## Locating the pressure at which PdPtSiGe (Pm) attains a target volume per atom

We determine the pressure at which the volume per atom of PdPtSiGe (Pm) reaches 15.71 Å³ to within 0.05 Å³, using PET-OMat-S calculations in UPET. No settings other than 0, 2.5, 5 and 10 GPa were included in the calculations.

The search begins at 0 GPa, where the value is 15.99 Å³.

The present value is too high. Because pressure lowers the volume per atom, the appropriate next setting is 2.5 GPa, and this yields 15.72 Å³. As this matches 15.71 Å³ within the tolerance, the procedure is complete after two runs.